**Search over biaxial strain in the (001) plane for a target strain normal to the plane in TaNb2N3 (Pmn2_1)**

This entry tracks a search over biaxial strain in the (001) plane for TaNb2N3 (Pmn2_1). The target is a strain normal to the plane of -0.9 % within 0.1 %, and each run uses PET-OMAD-S in UPET. Available settings for the runs: -1.6, -0.8, +0.8 and +1.6 %, and no others.

At -0.8 %, the first calculation returns 0.5 %. With the value too high and the fact that a crystal that is stretched in a plane usually gets thinner across it, +1.6 % is the next setting to run. It yields -0.9 %. Done after two runs: +1.6 % gives -0.9 %, close enough to -0.9 %.